# A wanted band gap among crystals of space group I4_1/a

Here 12 crystals of space group I4_1/a are searched for a band gap of 7.297 eV, within 0.300 eV. WC runs in SIESTA take them one after another.

Candidates and their formation energy, from earlier calculations:

```
candidate  formation energy (eV/atom)
LiYF4                           -3.91
InAsO4                          -1.30
SbAsO4                          -1.10
WPbO4                           -1.97
TiSnO4                          -2.30
Li4HN                           -0.53
AgS4Br                           0.19
BaMoO4                          -2.75
LiLuF4                          -3.84
Li4AsH                          -0.56
LaAsO4                          -2.31
AgS4I                            0.18
```

The choice rests on earlier results for crystals of space group I4_1/a. There, the band gap is mostly smaller where the formation energy is higher. The first candidate is InAsO4. Its band gap comes out as 1.002 eV. Too low. A crystal with a lower formation energy comes next: LiYF4, at -3.91 eV/atom. It gives 7.955 eV. Linear estimate from the last two results: a formation energy near -3.66 eV/atom. Of the remaining candidates, LiLuF4, at -3.84 eV/atom, comes nearest. Result: 7.367 eV. The search ends here, after three runs. This crystal is the one sought.